## The bulk modulus of crystals that contain nitrogen and the search for a match

Can one of 12 crystals that contain nitrogen reach a bulk modulus of 306.40 GPa? A match within 10.00 GPa counts. We test candidates one after another with PBEsol, run in the unnamed plane-wave code.

Earlier calculations give the volume per atom of each candidate. The table lists them.

| candidate | structure | volume per atom (Å³) |
|---|---|---|
| Ga6P5N | Cm | 18.5 |
| VWCN | R3m | 9.6 |
| LiCSN | R3m | 20.4 |
| ZnWN2 | P6_3/mmc | 9.7 |
| SnN3 | R-3m | 10.9 |
| PaN | rock salt | 14.8 |
| ZrVN | P4/nmm | 12.5 |
| CuSeCN | P6_3mc | 19.1 |
| La3InN | Pm-3m | 26.0 |
| GaInSbN | R3m | 21.4 |
| ThN | rock salt | 16.8 |
| ScGa5N6 | P3m1 | 11.8 |

The choice follows a trend seen in earlier results for crystals that contain nitrogen. In these crystals, the bulk modulus mostly falls as the volume per atom rises. A larger volume per atom usually means a lower bulk modulus. The search begins with GaInSbN. The calculation gives 71.40 GPa. To bring the value up, we need a smaller volume per atom. VWCN has 9.6 Å³ and gives 299.99 GPa. The result is within the tolerance of the target value. This crystal is the answer.